Using PET-MAD-S 1.6 in UPET 0.3.1, we search for the strain along [0001] under uniaxial stress that brings the density of Rb4VGaF12 (P-3m1) to 3.791 g/cm³, accepting any result within 0.008 g/cm³. The calculations can be done at -3, -1.5, 0, +1.5 and +3 % and at no other settings.

Our first calculation was done at 0 %. It gives 3.873 g/cm³.

Our current value was too high. Physics helps here: stretching a crystal usually lowers its density. That fixes the side of the next setting, +1.5 %, and the run there gave 3.834 g/cm³.

The last two runs define a straight line that crosses the target at about +3.2 %. At +3 %, the closest setting we can use, the result is 3.795 g/cm³.

That meets the target of 3.791 g/cm³ within the tolerance, which ends the search after three runs.

The table below lists all runs described above, in the order in which they were made.

\begin{tabular}{lr}
\hline
strain (\%) & density (g/cm³) \\
\hline
0 & 3.873 \\
1.5 & 3.834 \\
3 & 3.795 \\
\hline
\end{tabular}